The question is simple: for which biaxial strain in the (0001) plane does the strain normal to the plane of BaZrB2O6 (R-3) come to -2.70 %, within a margin of 0.30 %? Calculations with PBEsol in GPAW 26.7.0 supply the answer. The calculations can only be run at a fixed set of settings, however: -2, -1, +1 and +2 %.

At -2 %, the starting point, the result is 3.53 %. So far the value is too high. Since a crystal that is stretched in a plane usually gets thinner across it, the next setting to try is -1 %, which gives 1.69 %. The linear estimate from the two latest runs is about +1.4 %. Running at +1 %, the nearest possible setting, gives -1.51 %. A linear estimate from the last two runs points to roughly +1.7 %, so the next run is at +2 %, the nearest available, giving -2.85 %. That is within the tolerance, so the search stops here.